## Finding the biaxial strain in the (010) plane that gives SnS (Pnma) its desired minimum direct gap

The aim here is to find the biaxial strain in the (010) plane at which SnS (Pnma) attains a minimum direct gap of 0.96 eV, to within 0.02 eV. The answer comes from calculations with LDA, run in PySCF 2.15.1. The crystal structures used here had previously been relaxed with r2SCAN. Calculations are available only at the following settings: -2.4, -1.2, 0, +1.2 and +2.4 %.

The first run, at 0 %, gives 1.11 eV.
The result is too high. To learn which way the value moves, a second calculation is made at +1.2 %, which returns 1.20 eV.
On a linear estimate from the last two runs, the target lies near −2.0 %. The nearest setting on offer is −2.4 %, with a result of 0.97 eV.
The result falls within the tolerance, which concludes the search.